## Finding the biaxial strain in the (110) plane at which SnO2 (rutile) reaches a target minimum direct gap

I looked for the biaxial strain in the (110) plane that brings the minimum direct gap of SnO2 (rutile) to 1.00 eV, within 0.04 eV, using LDA in CP2K 2026.2 and trying one setting after another. The settings open to us are -2, -1, 0, +1 and +2 %, and no other values can be run.

The first setting was 0 %, with a result of 1.08 eV. It was too high, and without a second point I had no idea which way to go, so I ran −1 % as well, giving 1.29 eV.

That step went the wrong way, so I tried +2 %, on the other side, which gave 0.67 eV. With the target somewhere between the results at 0 % and +2 %, I chose +1 %, between the two, and obtained 0.88 eV. The search ended without a match. The target of 1.00 eV lies between the results for the neighbouring settings 0 % and +1 %, but neither comes within the tolerance. 0 % is the closer one, giving 1.08 eV. Interpolating linearly between the two, the target would be reached at about +0.4 %.